Finding a crystal with the wanted mean nearest-neighbour distance among crystals of space group Cm that contain phosphorus

Using PBEsol in VASP 6.6.1, I went through 9 crystals of space group Cm that contain phosphorus one at a time to find one with a mean nearest-neighbour distance of 2.36 Å, allowing 0.02 Å. Here is the mean atomic mass for each candidate, which was known beforehand.

\begin{tabular}{lr}
\hline
candidate & mean atomic mass (u) \\
\hline
AlGa2P2N & 40.4 \\
Al3In3SbAs2P3 & 65.8 \\
AlGa2P3 & 43.2 \\
Ga6As5P & 68.7 \\
Al2Ga2SbAs2P & 62.0 \\
InPN2O & 38.0 \\
Al5In3Sb2As2P4 & 62.3 \\
AlGaPN & 35.4 \\
Mo2AsP3 & 60.0 \\
\hline
\end{tabular}

I relied on a trend seen in earlier results for crystals of space group Cm that contain phosphorus: a higher mean atomic mass mostly came with a larger mean nearest-neighbour distance.

1. My first pick was Al2Ga2SbAs2P, with a result of 2.43 Å.
2. The result was above the target, so the next candidate needed a lower mean atomic mass. I chose Mo2AsP3 (60.0 u), which gave 2.42 Å.
3. Since the value was too high, I went for AlGa2P2N, with a lower mean atomic mass of 40.4 u. It came out at 2.08 Å.
4. Since the value was too low, I went for AlGa2P3, with a higher mean atomic mass of 43.2 u. It came out at 2.36 Å.

Since that was close enough to 2.36 Å, this crystal was the one sought.